We look for the biaxial strain in the (100) plane at which Cu3Ag3Sn2 (Pmm2) has a density of 9.55 g/cm³, within 0.01 g/cm³. The runs use r2SCAN in the unnamed plane-wave code. The calculations are restricted to the settings -1.5, -0.75, 0, +0.75 and +1.5 %.

The search begins at −0.75 %, where the value is 9.48 g/cm³.
The value so far is too low. Since stretching a crystal usually lowers its density, the next run uses −1.5 %. It gives 9.55 g/cm³.
The result lies within the tolerance, and the search stops here, after two runs.